Notes on biaxial strain in the (0001) plane and the target effective hole mass of HfSnO3 (R-3)

The effective hole mass of HfSnO3 (R-3) should come to 0.662 mₑ (tolerance 0.007 mₑ). The biaxial strain in the (0001) plane is varied, and each setting is calculated with rev-vdW-DF2 in VASP. We can set up runs at -3, -1.5, 0, +1.5 and +3 % and at no other setting.

At 0 % the result is 0.578 mₑ. Since the value is too low and the trend is unknown, a test run follows at -3 %: 0.522 mₑ.

Drawing a straight line through the two latest results points to roughly +4.5 %. At +3 %, the nearest setting, the value is 0.661 mₑ. This meets the target of 0.662 mₑ. Search ends.

For reference, here is the full list of runs so far, oldest first.

```
strain (%)  hole mass (mₑ)
0                    0.578
-3                   0.522
3                    0.661
```